This section determines the share of Sn replaced by Ge at which the volume per atom of SnO2 (rutile) reaches 9.72 Å³, within 0.10 Å³. The answer is obtained from PBE calculations in Quantum ESPRESSO. The available runs are restricted to the settings 0, 25, 50, 75 and 100 %.

The initial run is made at 25 % and gives 11.88 Å³. This is above the target, and a single run does not show in which direction to move. A second run is therefore made at 50 %. It gives 11.20 Å³.

The last change went the right way but fell short, so the next run is made further on, at 75 %. It gives 10.48 Å³. The last step brought the result closer without reaching the target. A further step to 100 % gives 9.76 Å³. With this result the target of 9.72 Å³ is met within the tolerance, and the search ends.